# Tuning the minimum direct gap of Ba2LaTaO6 (C2/m) by biaxial strain in the (001) plane

Using VASP with MGGAC, we change the biaxial strain in the (001) plane for Ba2LaTaO6 (C2/m) until its minimum direct gap lies within 0.004 eV of 4.380 eV. Relaxation of the structures had been done earlier, with r2SCAN. Only -3, -2, -1 and 0 % are available as settings for the runs.

The run at -2 % comes first and returns 4.439 eV. The value is too high, and with only one run the direction is open, so a second run is made at -3 %. Result: 4.459 eV. The result moved in the wrong direction. Going to the other side, at -1 %, gives 4.411 eV. From a straight line through the last two points, the target lies at about +0.3 %. At 0 %, the nearest available setting, the run gives 4.377 eV. After four runs, the search ends at 0 % with 4.377 eV, which meets the target of 4.380 eV.